Share of Te replaced by S as a control parameter for the Debye temperature of ZnHg2Te3 (Imm2)

For ZnHg2Te3 (Imm2), the share of Te replaced by S required to bring the Debye temperature to 155.32 K, within 3.00 K, was established by a series of PBE calculations with the unnamed plane-wave code. Runs can be performed only at the settings 0, 33.3, 66.7 and 100 %, and no intermediate values are accessible.

The search was started at 66.7 %, where 182.53 K was found.

A second run at 33.3 % was made to determine the direction, since the first value was too high. It yielded 166.38 K.

Linear estimation from the last two runs gives approximately 10 %. The calculation was therefore performed at 0 %, the nearest setting available, and gave 153.37 K.

With this value, the target is reproduced within the tolerance, and the search was terminated.